# Picking out one of the crystals that contain fluorine by its minimum direct gap

Using r2SCAN+rVV10 in VASP, we calculate the minimum direct gap of 11 crystals that contain fluorine one at a time until one reaches 2.3 eV, within 0.2 eV.

The table lists the mean atomic mass of each candidate, which we already know.

| candidate | mean atomic mass (u) |
|---|---|
| LaOF (half-Heusler) | 58.0 |
| MgF2 (fluorite) | 20.8 |
| NaCdF3 (cubic perovskite) | 38.5 |
| KF (rock salt) | 29.0 |
| PbIF (P4/nmm) | 117.7 |
| NaTl2RhF6 (Fm-3m) | 64.9 |
| LiHF2 (R-3m) | 11.5 |
| Ag2ClF (P4/mmm) | 67.5 |
| CsCaF3 (cubic perovskite) | 46.0 |
| CsCdF3 (cubic perovskite) | 60.5 |
| GeF2 (P2_12_12_1) | 36.9 |

For crystals that contain fluorine, earlier results link a higher mean atomic mass to a smaller minimum direct gap in most cases. We let this steer the search.

The first candidate is NaCdF3. It gives 5.2 eV. That is too high, so we turn to a crystal with a higher mean atomic mass: Ag2ClF, with 67.5 u. It gives 2.7 eV. The value is too high. Next comes PbIF, whose mean atomic mass of 117.7 u is higher, and it gives 2.1 eV. This is the crystal we are looking for, so the search stops here.